## Dependence of the uniaxial stress of Y2Sc2AlIn3N8 (P2) on strain along [001] under uniaxial stress

This search addresses the strain along [001] under uniaxial stress at which Y2Sc2AlIn3N8 (P2) attains a uniaxial stress of 2.08 GPa (tolerance 0.20 GPa), using the chgnet package at the CHGNet 0.3.0 level. Runs could be performed at -1.5, -0.75, +0.75 and +1.5 % only.

The search is started at -1.5 %, where -2.28 GPa is obtained. The value obtained so far was too low. Since more stretching needs more tensile stress, the search was moved to +0.75 %, where 1.12 GPa was obtained. Linear estimation based on the last two runs gives a setting of about +1.39 %. The run at +1.5 %, the closest available, results in 2.20 GPa. The target of 2.08 GPa is thus met within the tolerance, and no further runs were required.

A complete list of the runs, in order of execution, is provided in the following table.

| strain (%) | uniaxial stress (GPa) |
|---|---|
| -1.5 | -2.28 |
| 0.75 | 1.12 |
| 1.5 | 2.20 |